**Adjusting the biaxial strain in the (0001) plane to set the density of GaN (wurtzite)**

For GaN (wurtzite), the question is which biaxial strain in the (0001) plane brings the density to 5.73 g/cm³, within 0.01 g/cm³. Runs with SevenNet-0 in SevenNet settle it. Calculations are available only at the following settings: 0, +1.2, +2.4 and +3.6 %.

A first calculation at 0 % yields 5.92 g/cm³.

It helps here to recall that stretching a crystal usually lowers its density. The value obtained so far is too high, so the next run uses +2.4 %, on the side this indicates, and yields 5.73 g/cm³.

That is within the tolerance, and the search stops here.